The aim is to find which of 10 crystals that contain lead has a Debye temperature of 598.0 K, within 20.0 K. The Debye temperature is calculated with PET-MAD-S 1.6 in UPET 0.3.1, one candidate at a time. Known values of the mean atomic mass for the candidates:

```
candidate	structure	mean atomic mass (u)
SiSn2Pb	P-4m2	118.2
Pb2BrN	R-3m	127.1
CaPbF4	R-3m	53.9
Ge5PbC6	P3m1	53.5
HgPbBi2	P3m1	206.4
SnPb3Te4	C2/m	156.3
SrAl3Ge3Pb2H3	R3	67.0
Si9GePb2C12	P3m1	36.8
CsPbIF2	Pmmm	101.0
SrPbCl4	R-3m	72.8
```

In crystals that contain lead, earlier results link a higher mean atomic mass mostly to a lower Debye temperature. This trend guides which candidate comes next.

1. HgPbBi2 comes first and gives 86.8 K.
2. The value is below the target. A candidate with a lower mean atomic mass, SrAl3Ge3Pb2H3 at 67.0 u, gives 259.8 K.
3. The result is too low. Next is Si9GePb2C12, whose mean atomic mass is lower (36.8 u), giving 764.4 K.
4. A straight line through the last two results puts the target at a mean atomic mass of about 46.8 u. Of those left, Ge5PbC6 comes nearest (53.5 u) and gives 592.2 K.

With the target of 598.0 K met within tolerance, this crystal ends the search. In total, four runs were made.